Of 9 crystals of four elements, one with a formation energy of -0.55 eV/atom, within 0.07 eV/atom, is sought. Each candidate is calculated in turn with PBEsol in VASP. The mean nearest-neighbour distance of each candidate is known from earlier calculations:

```json
[
  {"candidate": "Hf2SnPbO6", "structure": "Amm2", "mean nearest-neighbour distance (Å)": 2.128},
  {"candidate": "GeBiSbTe4", "structure": "I-4m2", "mean nearest-neighbour distance (Å)": 2.990},
  {"candidate": "MgZnHg3Te5", "structure": "Imm2", "mean nearest-neighbour distance (Å)": 2.758},
  {"candidate": "Au3Pd2Si3Bi2", "structure": "P2/m", "mean nearest-neighbour distance (Å)": 2.557},
  {"candidate": "Ga4Te2SeS3", "structure": "Cm", "mean nearest-neighbour distance (Å)": 2.363},
  {"candidate": "VW2MoSi8", "structure": "Cmmm", "mean nearest-neighbour distance (Å)": 2.576},
  {"candidate": "ZrTiMo2Si4", "structure": "Pmm2", "mean nearest-neighbour distance (Å)": 2.574},
  {"candidate": "Y4Sc3AlN8", "structure": "P2/m", "mean nearest-neighbour distance (Å)": 2.276},
  {"candidate": "TiCo2MoSi2", "structure": "Pmc2_1", "mean nearest-neighbour distance (Å)": 2.345}
]
```

For crystals of four elements, earlier results indicate that mean nearest-neighbour distance and formation energy mostly rise together: a larger mean nearest-neighbour distance usually means a higher formation energy. The next candidate is picked on this basis.

First candidate: Hf2SnPbO6, with a formation energy of -2.65 eV/atom. The result falls short of the target. Next: MgZnHg3Te5, whose mean nearest-neighbour distance is larger (2.758 Å). Result: -0.31 eV/atom. Too high, so a crystal with a smaller mean nearest-neighbour distance is next: VW2MoSi8, with mean nearest-neighbour distance 2.576 Å. It gives -0.51 eV/atom. The target is -0.55 eV/atom, and this crystal meets it. Total: three runs.